**Search over biaxial strain in the (110) plane for a given in-plane stress of MgAg6Cl8 (Fm-3m)**

Using UPET with PET-OMAD-S, a series of runs is made to locate the biaxial strain in the (110) plane at which the in-plane stress of MgAg6Cl8 (Fm-3m) matches 0.3 GPa to within 0.1 GPa. The set of permitted settings is limited to -1.6, -0.8, +0.8 and +1.6 %, and any run must use one of these.

Run one is made at -1.6 % and gives -0.7 GPa. The value so far is too low. Since more stretching needs more tensile stress, the next setting lies on the side this indicates, and -0.8 % gives -0.3 GPa. A straight line through the last two runs reaches the target at about +0.40 %. The nearest available setting is +0.8 %, which gives 0.3 GPa. This is within tolerance of the target, so the search ends here.

The table below gives each of the runs described above, in the order in which they were completed.

```
strain (%)  in-plane stress (GPa)
-1.6                         -0.7
-0.8                         -0.3
0.8                           0.3
```